### Finding the strain along [100] under uniaxial stress that gives TiTaNbCo9 (Amm2) the wanted uniaxial stress

At what strain along [100] under uniaxial stress does TiTaNbCo9 (Amm2) reach a uniaxial stress of -0.7 GPa, within 0.2 GPa? To find out, I run calculations with SevenNet-0 in SevenNet. The calculations can be set up at -2, -1, +1 and +2 %, and at no other settings.

I start at +1 %, which gives 0.9 GPa.

So far the result is too high. It is known that more stretching needs more tensile stress. That points to -2 % as the next setting, and it gives -1.6 GPa.

A linear estimate from the last two points puts the target near -0.9 %. I run at -1 %, the closest setting, and get -0.8 GPa.

This lies within the tolerance of the target, so the search ends here.

The runs described so far are listed below in the order in which they were done.

```
strain (%)  uniaxial stress (GPa)
1                             0.9
-2                           -1.6
-1                           -0.8
```